At which biaxial strain in the (001) plane does the band gap of LiGeBO4 (I-4) reach 4.654 eV, within 0.005 eV? To answer this, calculations with PBEsol in the unnamed code are run at several settings. A run is possible at each of -2.4, -1.2, 0, +1.2 and +2.4 %, and these are the only settings we can use.

Starting at 0 %, we obtain 4.632 eV. So far the value is below the target. To learn which way to go, we make a second run at +1.2 %, and it returns 4.600 eV. From the last two points, a straight line hits the target at about -0.8 %. Running at -1.2 %, as close as the settings allow, yields 4.651 eV. With this result inside the tolerance, the search stops, having taken three runs in total.